Question: at what biaxial strain in the (001) plane is the strain normal to the plane of FeCoB (Ima2) equal to 0.652 %, within 0.100 %? Method: PBEsol calculations with VASP. Keep in mind that runs can be done at -1.6, -0.8, +0.8 and +1.6 % and nowhere in between.

A first run at +0.8 % gives −0.660 %.

Because a crystal that is stretched in a plane usually gets thinner across it, a value that is too low points to −0.8 %. That run gives 0.689 %.

The result is within the tolerance, so no more runs are needed. The search took two runs.